### Finding the biaxial strain in its plane at which Hf3SeS5 (single layer) reaches a target mean nearest-neighbour distance

Here the biaxial strain in its plane is varied until the mean nearest-neighbour distance of Hf3SeS5 (single layer) comes to 2.5328 Å, allowing 0.0007 Å either way. Each run is a PET-OMAD-S+D3(BJ) calculation in UPET 0.3.1. The set of settings is fixed at -0.75, 0, +0.75 and +1.5 %, and runs outside that set are not possible.

At -0.75 % the result is 2.5283 Å.

Here it helps to recall that stretching a crystal usually moves its atoms apart. The value is currently too low, so the next run uses 0 % and gives 2.5332 Å. So 0 % does the job, giving 2.5332 Å. That took two runs altogether.